The question is at which thickness of a film with (110) faces the minimum direct gap of GaSb (zinc blende) reaches 0.63 eV, within 0.04 eV. It is answered by calculations with TPSS in VASP 6.6.1. The crystal structures had previously been relaxed with PBE. At settings other than 4.4, 8.8, 13.2 and 17.6 Å, no runs could be done.

The first run, at 17.6 Å, gives 0.47 eV. Since the search began at an end of the range and the result there is too low, only one side of the range is left to examine. The calculation at 8.8 Å gives 0.95 eV.

The runs at 8.8 Å and 17.6 Å lie on either side of the target, and 13.2 Å is chosen between them. The calculation gives 0.63 eV. This lies within the tolerance, and the search ends after three runs.